The candidates are 10 crystals of two elements, and the target is a band gap of 1.45 eV, within 0.10 eV. Calculations with PBE+D3 in Quantum ESPRESSO treat them one at a time. The crystal structures had been relaxed beforehand with LDA.

The search can draw on the mean atomic mass, which is known for every candidate:

\begin{tabular}{lrr}
\hline
candidate & structure & mean atomic mass (u) \\
\hline
K2S & antifluorite & 36.75 \\
Bi2Se3 & Pnma & 130.97 \\
ZnTe & wurtzite & 96.49 \\
LuIn3 & Cu3Au type & 129.86 \\
ZnSe & wurtzite & 72.18 \\
Si3N4 & P6\_3/m & 20.04 \\
Na2Cl3 & R-3c & 30.47 \\
Au2Cl3 & R-3c & 100.06 \\
ZnS & wurtzite & 48.72 \\
ZnO & wurtzite & 40.69 \\
\hline
\end{tabular}

Within crystals of two elements, those with a higher mean atomic mass have mostly shown a smaller band gap in earlier results, and the selection follows this rule. The search opens with Au2Cl3, at 0.00 eV. This is too low, so a crystal with a lower mean atomic mass is next: ZnSe, with 72.18 u. It gives 1.51 eV. This is the crystal sought, and the search ends.